Here is the question. Which of these 13 crystals that contain vanadium has a formation energy of -0.30 eV/atom, within 0.05 eV/atom? We calculate the formation energy one candidate at a time, with MACE-MPA-0 in MACE. First, the known values. Earlier calculations give each candidate's mean nearest-neighbour distance, as listed here.

| candidate | structure | mean nearest-neighbour distance (Å) |
|---|---|---|
| VCo2Si6 | P-3m1 | 2.317 |
| Hf4VCr2N7 | C2/m | 2.148 |
| TiVGe | I4/mmm | 2.589 |
| Zr2TiVN4 | P4mm | 2.094 |
| Ta3Nb2VN3 | Cm | 2.114 |
| VW2Si6 | Immm | 2.580 |
| HfVMn | Imma | 2.619 |
| TaVSiC | R3m | 2.223 |
| VMn3 | Cu3Au type | 2.533 |
| Zr2HfVS8 | P-4m2 | 2.553 |
| HfV3N4 | I4/mmm | 2.086 |
| Zr2V3W4Mo | Cmm2 | 2.648 |
| Nb4VC2N3 | P-6m2 | 2.202 |

Among crystals that contain vanadium, earlier results link the two properties. A larger mean nearest-neighbour distance mostly comes with a higher formation energy. That guides the next choice.

The search begins with Nb4VC2N3. Its formation energy is -0.69 eV/atom.

The value is below the target. Next comes a crystal with a larger mean nearest-neighbour distance: VCo2Si6, at 2.317 Å. Its result is -0.33 eV/atom.

This meets -0.30 eV/atom within the tolerance. So the search has found its crystal.